We're searching for the biaxial strain in the (10-10) plane that gives Al4SbAs3 (R3m) a mean nearest-neighbour distance of 2.4713 Å, plus or minus 0.0020 Å, by running PET-OMAD-S+D3(BJ) in UPET 0.3.1 at several settings. Runs exist for 0, +1.2, +2.4 and +3.6 %. Those are the only settings we can pick from.

So first we try 0 %. That gives 2.4562 Å.

The current value is too low. It is known that stretching a crystal usually moves its atoms apart. Following that, the next setting is +2.4 %, with a result of 2.4819 Å.

Using a straight line through the two latest runs, we'd expect the target at about +1.4 %. We run the nearest setting, +1.2 %, and get 2.4715 Å.

This is close enough to the target of 2.4713 Å, and we can stop.